Finding a target electronic permittivity within crystals that contain bismuth

The search covers 12 crystals that contain bismuth. Goal: an electronic permittivity of 10.7, within 0.1. Each candidate is run separately with PBE+D3(BJ) in VASP.

Earlier calculations give the minimum direct gap of each candidate:

| candidate | structure | minimum direct gap (eV) |
|---|---|---|
| Bi2IBrO2 | P4mm | 2.01 |
| BiSbS2I2 | Pmn2_1 | 1.65 |
| BiClO | P4/nmm | 2.95 |
| BiBrO | P4/nmm | 2.37 |
| BiSbBr6 | R3 | 2.38 |
| BiBr3 | C2/m | 2.69 |
| AlBiO3 | R3c | 2.98 |
| BiSbI3Cl3 | P3 | 2.18 |
| BiSCl | Pnma | 1.90 |
| BiBr3 | P-31m | 2.59 |
| BiIO | P4/nmm | 1.86 |
| BiCl3 | P-31m | 3.05 |

The choice rests on earlier results for crystals that contain bismuth. There, the electronic permittivity is mostly lower where the minimum direct gap is larger.

1. Starting with BiBr3 (P-31m) gives 4.9.
2. The last result is below the target, so the search moves to a smaller minimum direct gap. BiIO, with 1.86 eV, gives 8.0.
3. Below target, so BiSbS2I2 is chosen for its smaller minimum direct gap of 1.65 eV. It yields 10.7.

This is the crystal that was looked for.